### A target ionisation energy among films with (101) faces

We are looking among 13 films with (101) faces for one with an ionisation energy of 6.8 eV, give or take 0.1 eV. Each candidate is calculated separately with PBEsol in the unnamed plane-wave code. Earlier calculations provide the band gap for every candidate, listed in the following table.

| candidate | crystal structure | film | band gap (eV) |
|---|---|---|---|
| TiO2(101) | I4_1/amd | 3.5 Å | 3.1 |
| SrCu2S2(101) | I4/mmm | 10.7 Å | 0.7 |
| ZrSO(101) | P4/nmm | 9.3 Å | 1.3 |
| ZnGa2S4(101) | I-42m | 13.9 Å | 1.9 |
| ZrO2(101) | P4_2/nmc | 14.7 Å | 3.6 |
| GdNbO4(101) | I4_1/a | 14.2 Å | 2.9 |
| TeO2(101) | P4_12_12 | 4.1 Å | 2.2 |
| NaMgAs(101) | P4/nmm | 11.2 Å | 0.5 |
| SrAlGaS4(101) | P4/nbm | 9.2 Å | 2.4 |
| Zr5S2O8(101) | – | 15 Å, S at the surface | 2.1 |
| ScVO4(101) | I4_1/a | 8.8 Å | 2.7 |
| LiCuS(101) | P4_2/mmc | 6.4 Å | 0.9 |
| Zr5Se2O8(101) | – | 15 Å, Se at the surface | 1.3 |

Earlier results for films with (101) faces show that those with a larger band gap mostly have a higher ionisation energy. We use this to choose the next candidate.

1. The first calculation, for GdNbO4(101), gives an ionisation energy of 5.4 eV.
2. Too low, which points to a larger band gap. ZrO2(101), at 3.6 eV, gives 6.8 eV.

That matches the target 6.8 eV within the tolerance, so this is the crystal we wanted.